We now ask at which biaxial strain in the (0001) plane the volume per atom of BiFeO3 (R3c) reaches 11.98 Å³, to within 0.04 Å³, and we answer this with calculations using PBEsol in VASP. Here the choice is limited: a run can be performed at -1.5, 0, +1.5 and +3 %, and at no other setting.

The search opens with a run at 0 %, which gives 12.10 Å³. To correct a value that is too high, we use the fact that stretching a crystal usually gives it more volume. It points to −1.5 % as the next setting, for which we find 11.90 Å³. No available setting meets the target of 11.98 Å³. It lies between the results for −1.5 % and 0 %, which are neighbours, but both miss the tolerance. Of these, −1.5 % comes closest with 11.90 Å³, and linear interpolation places the target at about −0.9 %.